# Selecting from crystals that contain calcium by formation energy

The aim is to find, among 12 crystals that contain calcium, a crystal whose formation energy is within 0.090 eV/atom of -1.793 eV/atom. Each candidate is calculated in turn with HSE06 in the unnamed plane-wave code.

Earlier calculations give the following values of volume per atom for the candidates.

| candidate | volume per atom (Å³) |
|---|---|
| Ca2Ni2O5 (P4/mmm) | 10.936 |
| Ca3Nb2O8 (C2/m) | 14.709 |
| CaMgGaAgSe4 (I-4) | 27.882 |
| Ba7CaPb16 (Pm) | 37.761 |
| Ca2SiGeO6 (Fm-3m) | 9.707 |
| CaInAgSe3 (Cm) | 30.691 |
| Ca4As2O (I4/mmm) | 22.714 |
| Ca2AlAgTe4 (I-42m) | 37.480 |
| Ca3MgC4N8 (R-3m) | 13.602 |
| CaNiO2 (Cmcm) | 12.548 |
| Ca2ScRuO6 (Fm-3m) | 12.189 |
| CaHfF6 (Fm-3m) | 19.420 |

Among crystals that contain calcium, a larger volume per atom has mostly gone with a higher formation energy in earlier results. The choice is guided by this.

1. We start with Ca2SiGeO6, whose formation energy comes out as -2.583 eV/atom.
2. A larger volume per atom should raise the result, so CaHfF6 (19.420 Å³) is calculated next, giving -4.048 eV/atom.
3. The result for CaHfF6 moved away from the target, against the rule of thumb, so the volume per atom is not all that counts. The search continues. A larger volume per atom should raise the result, so Ba7CaPb16 (37.761 Å³) is calculated next, giving -0.525 eV/atom.
4. From the last two results, a straight line suggests a volume per atom of about 31.160 Å³. CaInAgSe3, with 30.691 Å³, is nearest among the rest and gives -0.986 eV/atom.
5. This is too high, so a crystal with a smaller volume per atom follows: Ca4As2O (22.714 Å³), which gives -1.825 eV/atom.

This is the crystal sought, and the search ends.